Matching a target Fermi velocity in Mg (hcp) by varying the biaxial strain in the (0001) plane

Which biaxial strain in the (0001) plane gives Mg (hcp) a Fermi velocity of 10.367 ×10⁵ m/s, within 0.020 ×10⁵ m/s? To find out, we ran PBEsol calculations in SIESTA 5.4.2 at several settings. The available settings for this search are 0, +1, +2 and +3 %, so the answer has to be taken from these alone.

The first run, at 0 %, gives 10.626 ×10⁵ m/s. With the first run at the extreme setting and its value too high, there is no room to move outward. The search proceeds with +1 % and obtains 10.532 ×10⁵ m/s.

From a straight line through the latest two values, the target falls at roughly +2.8 %. Running the nearest setting, +3 %, gives 10.293 ×10⁵ m/s. A straight line through the last two runs reaches the target at about +2.4 %. The nearest available setting is +2 %, which gives 10.409 ×10⁵ m/s. The target of 10.367 ×10⁵ m/s lies between the results for +2 % and +3 %. These are neighbouring settings, and neither is within the tolerance, so the search stops without a match. Of the two, +2 % is closer, at 10.409 ×10⁵ m/s. Drawing a straight line between the results, the target would be reached at about +2.4 %.